# Search over the pressure for a desired band gap of SnS2 (CdI2 type)

We want to find the pressure at which SnS2 (CdI2 type) has a band gap of 1.609 eV, allowing a tolerance of 0.009 eV. The calculations use r2SCAN+D3(BJ) in VASP 6.6.1. Only the settings 0, 0.5, 1 and 1.5 GPa were available for the runs.

The first run, at 0 GPa, gives 1.780 eV. Since the value from the first run is too high and that run already used the end of the range, every remaining candidate lies on one side. The next candidate, 0.5 GPa, gives 1.713 eV. From a straight line through the latest two values, the target falls at roughly 1.28 GPa. Running the nearest setting, 1.5 GPa, gives 1.608 eV. This is within the tolerance of the target, so the search ends here.